Among 10 films that contain tantalum, a crystal with a surface energy within 0.10 J/m² of 0.41 J/m² is sought. Each candidate is calculated in turn with PBE, using CP2K 2026.2.

The mean nearest-neighbour distance of each candidate, known from earlier calculations, is listed below.

| candidate | crystal structure | film | mean nearest-neighbour distance (Å) |
|---|---|---|---|
| ScTaAl2(100) | Pmn2_1 | 5.7 Å | 2.7309 |
| Ta2AsP(010) | Imm2 | 6.8 Å | 2.5236 |
| TaBiO4(110) | I4_1/amd | 10.5 Å | 1.9281 |
| TaW2(001) | Fmmm | 13.5 Å | 2.7303 |
| YTaO4(100) | I-4m2 | 4.0 Å | 1.9540 |
| TaGe2(0001) | P6_222 | 6.7 Å | 2.6583 |
| TaMoN(100) | P4/nmm | 4.6 Å | 2.0524 |
| LaTaO4(100) | I-4m2 | 10.0 Å | 2.0094 |
| TaN(10-10) | P-62m | 16.6 Å | 2.0820 |
| TaSi2BiO8(100) | I-4m2 | 6.9 Å | 1.7312 |

For films that contain tantalum, earlier results indicate that the surface energy is mostly higher where the mean nearest-neighbour distance is larger. The choice of candidates follows this.

We start with TaN(10-10), which gives 2.75 J/m². Above the target, the search moves to a smaller mean nearest-neighbour distance and takes TaSi2BiO8(100) (1.7312 Å). This gives 0.43 J/m². With a result inside the tolerance, this is the crystal sought, found after two runs.